Which of 11 crystals that contain zinc has a shear modulus of 17.73 GPa, within 1.00 GPa? Calculations in the unnamed plane-wave code with PBEsol answer this, one candidate after another. For each candidate, earlier calculations provide the volume per atom. The table collects these values.

\begin{tabular}{lr}
\hline
candidate & volume per atom (Å³) \\
\hline
Zn3CdTe2Se2 (P3m1) & 26.515 \\
Zn2Cd4SeS5 (P3m1) & 23.324 \\
ZnHgSeS (Pmm2) & 23.678 \\
Zn2CuPd (P4/mmm) & 13.047 \\
V2Zn3Al3 (C222) & 14.050 \\
ZnAg2SnS4 (I-4) & 22.273 \\
Mg2ZnCdSe4 (P3m1) & 25.684 \\
SrZnSn2O6 (R3) & 12.812 \\
MgZn4O5 (I-4m2) & 11.786 \\
Zn2CdTe2Se (Cm) & 27.811 \\
Mg2ZnCdSe4 (I-42m) & 25.594 \\
\hline
\end{tabular}

Among crystals that contain zinc, a larger volume per atom mostly goes with a lower shear modulus. Earlier results show this. We use it to choose the next candidate. The search begins with Mg2ZnCdSe4 (P3m1), which gives 16.16 GPa. The value is too low. We therefore choose a crystal with a smaller volume per atom. That crystal is ZnHgSeS, with 23.678 Å³. It gives 21.15 GPa. A linear estimate from the last two results points to a volume per atom of about 25.053 Å³. The closest remaining candidate is Mg2ZnCdSe4 (I-42m), with 25.594 Å³. Its result is 17.50 GPa. The result lies within the tolerance. So this is the crystal sought.